At which biaxial strain in the (001) plane does the mean nearest-neighbour distance of Ca3Cu2Cl2O4 (I4/mmm) come to 2.2604 Å, to within 0.0008 Å? This is answered here by MACE-MPA-0 calculations using MACE. Calculations are available only at the settings -1, -0.5, 0, +0.5 and +1 %.

A first calculation is made at -0.5 %, with the result 2.2485 Å. Because stretching a crystal usually moves its atoms apart, a value that is too low indicates on which side the search should continue. Accordingly, +0.5 % is tried next, and 2.2564 Å is obtained. From a straight line through the two latest points, the target is expected at about +1.01 %. A run at +1 %, the nearest possible setting, gives 2.2607 Å. The target of 2.2604 Å is thus reached within the tolerance, and the search ends here.